Among 9 crystals of space group R-3m that contain sulfur, the search looks for one whose density comes to 5.941 g/cm³, give or take 0.100 g/cm³, calculating candidates one by one with vdW-DF-C09 in SIESTA. Each candidate comes with a known mean atomic mass, collected in the table below.

| candidate | mean atomic mass (u) |
|---|---|
| Sb10S3 | 101.06 |
| Cd4SnS5 | 72.86 |
| KYS2 | 48.03 |
| Hg4SnS5 | 108.14 |
| Zn4SnS5 | 54.05 |
| YTlS2 | 89.35 |
| TaS2 | 81.69 |
| GaS | 50.89 |
| SnPb4S5 | 110.78 |

The choice is guided by a trend seen in earlier results for crystals of space group R-3m that contain sulfur: those with a higher mean atomic mass mostly have a higher density as well. First in line is KYS2, with a calculated density of 3.186 g/cm³. That is too low, so the next candidate should have a higher mean atomic mass: YTlS2, with 89.35 u. It gives 5.872 g/cm³. This result is close enough to the target of 5.941 g/cm³, which makes this crystal the one sought.